## Adjusting strain along [001] under uniaxial stress to reach a set band gap for YScInN3 (Imm2)

Calculations with PBEsol in VASP are used to find the strain along [001] under uniaxial stress at which the band gap of YScInN3 (Imm2) equals 1.114 eV to within 0.002 eV. The search is confined to -1.5, -0.75, 0, +0.75 and +1.5 %, since runs are possible at these settings only.

Run 1 at 0 %: 1.108 eV.
This is too low, and the direction is not yet known. A second run at +1.5 % gives 1.032 eV.
Since the last step increased the deviation, the search switches to −1.5 %, which yields 1.121 eV.
Runs at −1.5 % and 0 % lie on either side of the target. At −0.75 %, in between, the value is 1.115 eV.
That meets the target of 1.114 eV within the set tolerance, so no further runs are needed.